WMoS4 (P-6m2): in-plane stress against biaxial strain in the (0001) plane

At which biaxial strain in the (0001) plane does the in-plane stress of WMoS4 (P-6m2) reach 5.5 GPa, within 0.6 GPa? Calculations with PBE+D3(BJ) in GPAW 26.7.0 answer this. Calculations can be done for -2, -1, +1 and +2 % and for no other setting.

At -2 %, the first run yields -6.3 GPa. The current value is too low. The next setting follows from physics, because more stretching needs more tensile stress. We choose -1 %. It yields -3.0 GPa. A linear estimate from the last two runs points to about +1.6 %. We run at +2 %, the closest setting available. The result is 5.4 GPa. This falls within the tolerance of the target value, 5.5 GPa. The search ends after three runs.